## Finding the pressure that gives HfSi3C4 (P3m1) a wanted lattice parameter a

Question: at what pressure is the lattice parameter a of HfSi3C4 (P3m1) equal to 3.2383 Å, within 0.0020 Å? Method: GFN1-xTB calculations with tblite. Keep in mind that runs can be done at 0, 1.5, 3 and 6 GPa and nowhere in between.

We start at 0 GPa and get 3.2488 Å.

So far the result is too high. We know that pressure usually shortens the lattice parameters, so we move to 3 GPa and get 3.2299 Å.

From the last two runs, a linear estimate puts the target at about 1.7 GPa. At 1.5 GPa, the nearest available setting, the result is 3.2392 Å.

This is within the tolerance, so the search stops here.